## Locating the biaxial strain in the (0001) plane at which GaAs (wurtzite) reaches a target strain normal to the plane

For GaAs (wurtzite), we search for the biaxial strain in the (0001) plane that brings the strain normal to the plane to 0.41 % within 0.09 %. Each run is a PET-OMat-S+D3(BJ) calculation in UPET. We can run the calculation at -2.4, -1.2, +1.2 and +2.4 %, and at no other setting.

At +1.2 %, the first calculation gives -0.43 %. The result so far is too low, and a crystal that is stretched in a plane usually gets thinner across it. On that basis the search continues with -1.2 %, which returns 0.47 %.

That is close enough to the target of 0.41 %, and the search stops after two runs. For reference, interpolating between runs gives about -1.04 % as the setting for exactly 0.41 %.